# Finding the biaxial strain in the (001) plane that gives RhSb3 (Im-3) a target mean nearest-neighbour distance

At which biaxial strain in the (001) plane does the mean nearest-neighbour distance of RhSb3 (Im-3) come to 2.5917 Å, within 0.0030 Å? We answer this with calculations using LDA in VASP. We restrict the calculations to the settings -2.4, -1.2, 0, +1.2 and +2.4 %, since the setup admits no others.

The first run, at -2.4 %, gives 2.5618 Å. The current value is too low. Since stretching a crystal usually moves its atoms apart, the search moves to -1.2 %, which gives 2.5768 Å. A linear estimate from the last two runs places the target near 0.0 %. We run at 0 %, the closest setting available, and obtain 2.5927 Å. The result meets the target of 2.5917 Å within the tolerance, so the search stops here.